Among 11 films that contain gallium, I am looking for one with a band gap of 1.2 eV, within 0.1 eV. I calculate the band gap one candidate at a time with r2SCAN in the unnamed plane-wave code. Before choosing, I collected the mean nearest-neighbour distance of each candidate from earlier calculations, as shown in the following table.

```
candidate         crystal structure                    film  mean nearest-neighbour distance (Å)
Hf2GaCd(110)                      –  9 Å, Ga at the surface                                2.958
GaBiO3(001)                    Pcca                   9.9 Å                                1.890
ZnGaAgSe3(010)                   Cm                   8.0 Å                                2.413
GaAs(10-10)                wurtzite                  17.5 Å                                2.429
GaAlN2(11-20)                   R3m                   7.8 Å                                1.854
CaAlGa(10-10)                     –  8 Å, Al at the surface                                2.825
Sc3GaIn2N6(010)                C2/m                   9.6 Å                                2.114
GaSb(11-20)                wurtzite                  12.8 Å                                2.635
Ga2BSbAs2(11-20)               P3m1                   7.8 Å                                2.269
GaAlP2(010)                  Pmc2_1                  20.0 Å                                2.342
Al3GaP2N2(11-20)               P3m1                   3.5 Å                                1.975
```

Earlier results for films that contain gallium indicate that the band gap tends to be smaller when the mean nearest-neighbour distance is larger, so I chose candidates with this in mind. The first calculation, for GaSb(11-20), gives 0.9 eV. The value is below the target. I therefore chose GaAs(10-10), with its smaller mean nearest-neighbour distance of 2.429 Å, and got 1.2 eV. I therefore ended the search here, since this is the crystal I set out to find.